Goal: an electron affinity of 1.0 eV, within 0.1 eV, among 14 films that contain lithium. Candidates are run singly with HSE06@PBE in GPAW 26.7.0. Before the calculations, each structure was relaxed with PBEsol. The candidates and their band gaps, from earlier calculations:

| candidate | crystal structure | film | band gap (eV) |
|---|---|---|---|
| Li2CdSiO4(100) | C2/m | 9.6 Å | 3.4 |
| LiInO2(001) | I4_1/amd | 7.0 Å | 2.3 |
| Li4PC2N3(110) | Amm2 | 4.0 Å | 4.1 |
| Li2ZnGeO4(010) | C2/m | 4.4 Å | 3.4 |
| Li4NCl(11-20) | R-3m | 5.4 Å | 2.3 |
| Ba2LiReO6(110) | Fm-3m | 11.4 Å | 3.3 |
| LiBiTeSe(100) | Pmn2_1 | 4.4 Å | 1.8 |
| Li3Ag2Br5(001) | – | 14 Å, Ag at the surface | 2.4 |
| Li2HfF6(10-10) | P-31m | 4.3 Å | 9.4 |
| LiAuF6(10-10) | R-3 | 4.3 Å | 2.4 |
| Na3Li3I2Cl4(110) | P2/m | 3.5 Å | 4.6 |
| NaLiY2Se4(010) | C2/m | 6.1 Å | 2.3 |
| Li8Ag2O5(111) | – | 13 Å, Ag at the surface | 1.3 |
| CaLi2GeO4(100) | I-42m | 7.7 Å | 5.2 |

Among films that contain lithium, a larger band gap has mostly gone with a smaller electron affinity in earlier results. The search uses this to choose candidates.

Starting with Li4PC2N3(110), the calculated electron affinity is 1.4 eV.

To bring the value down, Na3Li3I2Cl4(110) (band gap 4.6 eV, so larger) is tried: 2.3 eV.

Na3Li3I2Cl4(110) shifted the value the wrong way. Band gap does not account for everything here. CaLi2GeO4(100) follows, chosen for its larger band gap of 5.2 eV. Result: 3.2 eV.

CaLi2GeO4(100) does not follow the rule of thumb. Its result moved away from the target, so band gap alone does not decide. Li2HfF6(10-10) follows, chosen for its larger band gap of 9.4 eV. Result: 1.0 eV.

With this result inside the tolerance, this crystal is the answer. The search ends.